The search described here concerns the share of Si replaced by Ge at which the density of Si (diamond) attains 5.36 g/cm³, allowing a deviation of 0.10 g/cm³. It relies on calculations with Tersoff, run in LAMMPS. For this purpose, computations are limited to the values 0, 25, 62.5, 87.5 and 100 %.

At 25 %, the first run produces a value of 3.16 g/cm³.
The value falls short of the target, but one run gives no indication of the direction to take. A second run at 87.5 % gives 5.00 g/cm³.
The last two runs, joined by a straight line, indicate the target at roughly 100 %. The closest setting that can be used is 100 %, where the result is 5.33 g/cm³.
The value falls within the accepted tolerance, which brings the search to an end after three runs.